Finding the biaxial strain in the (001) plane that gives NaF (rock salt) a chosen band gap

For NaF (rock salt), we want the biaxial strain in the (001) plane that gives a band gap of 7.60 eV within 0.02 eV. Calculations with r2SCAN in VASP settle this. Only the settings -2, -1, 0, +1 and +2 % are available for runs.

At 0 %, the first result is 7.41 eV.
We are below the target and cannot yet tell which way to move, so we run at −2 %. The result is 7.60 eV.
That is within the tolerance, which ends the search after two runs.